Search among 12 crystals with the antifluorite structure for a bulk modulus of 188.71 GPa, tolerance 6.00 GPa. Each candidate run separately with MACE-MPA-0 in MACE. Each candidate already has a calculated mean nearest-neighbour distance. The values are below.

```
candidate	mean nearest-neighbour distance (Å)
Rh2Bi	2.68
Co2B	2.10
Al2Co	2.43
Co2P	2.23
Mg2Si	2.75
Al2Ru	2.54
Ga2Pt	2.60
Cd2Pt	2.79
Mg2Sn	2.93
Al2Au	2.62
In2Pt	2.81
Ga2Au	2.69
```

Earlier results on crystals with the antifluorite structure: as the mean nearest-neighbour distance rises, the bulk modulus mostly falls. A larger mean nearest-neighbour distance usually means a lower bulk modulus. This guides which candidate to try.

Began with In2Pt, which gives 81.52 GPa. Under target, so smaller mean nearest-neighbour distance next. Candidate Al2Co, mean nearest-neighbour distance 2.43 Å. Result: 109.21 GPa. This is below the target, so a crystal with a smaller mean nearest-neighbour distance is next: Co2B, with 2.10 Å. It gives 212.57 GPa. Linear estimate for mean nearest-neighbour distance: 2.18 Å. Co2P is closest among those left, with 2.23 Å. Value 207.64 GPa. Result: none. Wanted a crystal with a mean nearest-neighbour distance between 2.23 Å and 2.43 Å. This follows from the results so far and the rule that guided the search. No remaining candidate has a value there. Co2P was nearest, at 207.64 GPa.